Search for the strain along [010] under uniaxial stress that gives Al2Ge4O11 (P-1) a target uniaxial stress

The question is at which strain along [010] under uniaxial stress the uniaxial stress of Al2Ge4O11 (P-1) reaches -1.0 GPa, within 0.1 GPa. Calculations with rev-vdW-DF2 in VASP 6.6.1 answer it. Runs are possible only at the following settings: -1, -0.5, +0.5 and +1 %.

A first run at +0.5 % gives 0.5 GPa. The current value is too high. It is known that more stretching needs more tensile stress. The next setting is chosen on that basis. The run uses -1 %. It gives -1.0 GPa. The target of -1.0 GPa is met within the tolerance. The search stops here.